## A search over biaxial strain in the (001) plane for a target maximum zone-centre phonon frequency without LO shift of AgO (P4_2/mmc)

Using PET-OMat-S in UPET, we look for the biaxial strain in the (001) plane at which the maximum zone-centre phonon frequency without LO shift of AgO (P4_2/mmc) comes to 437.0 cm⁻¹, with a tolerance of 0.8 cm⁻¹. We can only run the calculations at -0.75, 0, +0.75 and +1.5 %.

We start at 0 % and obtain 431.8 cm⁻¹. We are below the target but cannot yet tell which way to go, so we run at -0.75 % as well. This gives 437.3 cm⁻¹.

The search stops here, with two runs in total, because this value matches 437.0 cm⁻¹ closely enough. Interpolation between the runs places the exact value of 437.0 cm⁻¹ at about -0.709 %.